Which of these 11 crystals that contain zinc has an effective electron mass of 0.33 mₑ, within 0.05 mₑ? We find out by running r2SCAN in VASP on one candidate at a time. Here is the band gap for each candidate, taken from earlier calculations.

```
candidate           band gap (eV)
Zn3Cd2HgS6 (P1)               1.7
Zn4Te2SeS (Pmm2)              1.4
ZnPbS2 (R3m)                  1.2
ZnSnO2 (Pmmn)                 1.1
MgZnCd2O4 (Cmc2_1)            1.0
TiZnO3 (R-3)                  3.5
Zn4Sn4Sb2AsP5 (P1)            0.6
ZnCd2Te2Se (Imm2)             1.0
V2Zn2O7 (C2/m)                2.3
Zn4HgTe5 (I-4)                1.3
Mg3Zn5CdSe9 (P31m)            2.0
```

Among crystals that contain zinc, a larger band gap mostly goes with a larger effective electron mass, judging by earlier results. That guides our choice here. The first candidate is TiZnO3, which gives 3.21 mₑ. The result is above the target, so we go for a smaller band gap. With ZnSnO2, at 1.1 eV, we get 0.20 mₑ. If we draw a straight line through the last two points, the target sits near a band gap of 1.2 eV. The closest remaining candidate is ZnPbS2, at 1.2 eV, and it gives 0.33 mₑ. That matches what we want, so this crystal is our answer.